My aim was to find the pressure for which the density of LaYCo2Si2 (P4mm) comes to 6.56 g/cm³ with an accuracy of 0.02 g/cm³. I did this with PBEsol in VASP. The settings available to me were 0, 2, 4 and 6 GPa, and no others.

For a starting point I chose 0 GPa. This gave 6.16 g/cm³. Because pressure raises the density, and my value was too low, I tried 2 GPa next and obtained 6.31 g/cm³. Using the last two runs for a linear estimate, I expected the target at roughly 5.3 GPa. At 6 GPa, the closest setting I had, the result was 6.57 g/cm³. The run at 6 GPa gave 6.57 g/cm³, which is close enough to 6.56 g/cm³. In total I needed three runs.